Among 8 crystals of space group I4/mmm that contain germanium, one with a maximum zone-centre phonon frequency without LO shift of 207.6 cm⁻¹, within 10.0 cm⁻¹, is sought. Each candidate gets its own PBEsol calculation in Quantum ESPRESSO 7.5.

Known mean nearest-neighbour distance of the candidates, taken from earlier calculations:

| candidate | mean nearest-neighbour distance (Å) |
|---|---|
| SrCd2Ge2 | 2.796 |
| CaPd2Ge2 | 2.644 |
| SrAg2Ge2 | 2.710 |
| Li2GeN2 | 1.841 |
| CaCo2Ge2 | 2.456 |
| RuGe2 | 2.641 |
| YRu2Ge2 | 2.574 |
| Ba2GeO4 | 2.155 |

The choice follows earlier results for crystals of space group I4/mmm that contain germanium: those with a larger mean nearest-neighbour distance mostly have a lower maximum zone-centre phonon frequency without LO shift.

1. SrAg2Ge2 is calculated first and gives 228.2 cm⁻¹.
2. Since the value is too high, SrCd2Ge2 is tried next for its larger mean nearest-neighbour distance of 2.796 Å. It gives 212.7 cm⁻¹.

This is the crystal sought, and the search ends.